**Finding a target formation energy among crystals that contain niobium**

Which of 13 crystals that contain niobium has a formation energy of −3.0175 eV/atom, within 0.1000 eV/atom? The formation energy was calculated with PBEsol in ABINIT 10.8.3, one candidate at a time.

Earlier calculations give the following values of volume per atom for the candidates.

```
candidate          structure  volume per atom (Å³)
Nb2CN                  P-6m2                10.716
TaNbRuW                F-43m                15.848
NaNbO3      cubic perovskite                12.256
NbGaO4                 P-4m2                10.147
Nb2Ag                   Fmmm                17.106
NbWMo2               Heusler                15.880
BaSrZrNbO6             F-43m                13.790
ScNbO4                 P-4m2                10.382
Na2NbSbO6                R-3                11.730
Ta3Nb                   Cmmm                17.654
Na2NbBiO6                 R3                12.513
TaNb3                  Fm-3m                17.576
TaNb               CsCl type                17.621
```

Among crystals that contain niobium, a larger volume per atom has mostly gone with a higher formation energy in earlier results, and the search uses this.

The search begins with NaNbO3, which gives −2.5415 eV/atom. Too high, so we looked for a smaller volume per atom. The choice is Na2NbSbO6, whose volume per atom is 11.730 Å³, and the result is −2.0751 eV/atom. Here Na2NbSbO6 moved the result away from the target, against expectation from the rule of thumb. The volume per atom alone does not settle it, and we go on. Since the value is too high, the next candidate should have a smaller volume per atom. That is ScNbO4, at 10.382 Å³, and it yields −3.0519 eV/atom. The search is finished: this is the crystal that was sought, found after three runs.